## Finding the biaxial strain in the (0001) plane at which MoN (P6_3mc) reaches a target in-plane stress

The aim is to find the biaxial strain in the (0001) plane at which MoN (P6_3mc) has an in-plane stress of -14.59 GPa, to within 1.00 GPa. The runs use LDA in VASP 6.6.1. Calculations can be done at -2, -1, +1 and +2 % and at no other setting.

At +1 %, the result is 6.39 GPa.
We are too high at the moment. Since more stretching needs more tensile stress, -2 % is the sensible next step. It comes out at -14.13 GPa.
This meets the target, and we stop.